Out of 12 crystals of two elements, we look for a crystal whose density comes to 2.1 g/cm³, allowing 0.3 g/cm³. Its density is computed candidate by candidate with PBEsol in SIESTA 5.4.2. Each candidate's mean atomic mass, known beforehand, appears in the table that follows.

| candidate | structure | mean atomic mass (u) |
|---|---|---|
| Fe3Ni | C2/m | 56.56 |
| CuAg7 | Fm-3m | 102.33 |
| KS | P-62m | 35.58 |
| V3Ga | Pm-3n | 55.64 |
| LaAs | zinc blende | 106.92 |
| Mg3As2 | P-3m1 | 44.55 |
| VMo | CsCl type | 73.45 |
| AgPt3 | Cu3Au type | 173.28 |
| MgTe | P6_3mc | 75.95 |
| FeP | Pnma | 43.41 |
| CuSe2 | Pnnm | 73.83 |
| PtS | P4_2/mmc | 113.57 |

Among crystals of two elements, a higher mean atomic mass has mostly gone together with a higher density in earlier results, and the search uses this to decide which candidate to try. The first candidate is Mg3As2, and its density comes out as 3.5 g/cm³. Since the value lies above the target, we turn to a crystal with a lower mean atomic mass, namely KS with 35.58 u, and obtain 2.0 g/cm³. This is within the tolerance around the target of 2.1 g/cm³, so the crystal sought has been found.